Search for a target minimum direct gap among crystals that contain magnesium

Among 11 crystals that contain magnesium, a crystal is sought whose minimum direct gap equals 4.483 eV, within 0.100 eV. Each candidate is calculated in turn with PBE+D3 in GPAW. The calculations start from structures previously relaxed with PBE.

For all candidates, the mean atomic mass is known already, as listed here.

```
candidate,structure,mean atomic mass (u)
MgSiN2,Pna2_1,20.1
CaMg2Sb2,P-3m1,66.4
Mg5ZnO6,P31m,23.6
MgSO4,Cmcm,20.1
Mg4TeSeS2,P3m1,46.0
MgZnAl4O8,F-43m,23.3
MgZn3O4,Pm,35.6
MgZn2CdO4,Pm,41.4
MgZnCdTe3,P3m1,97.5
Mg4Te2SeS,Pm,57.9
MgSiP2,I-42d,28.6
```

Guided by earlier results for crystals that contain magnesium, in which a higher mean atomic mass mostly came with a smaller minimum direct gap, the search picks its candidates accordingly.

The search starts with CaMg2Sb2, whose minimum direct gap is found to be 1.361 eV. Because the last result is too low, MgSiN2 is chosen next for its lower mean atomic mass, 20.1 u. It yields 4.429 eV. Since its value falls within the tolerance, this crystal is the one sought.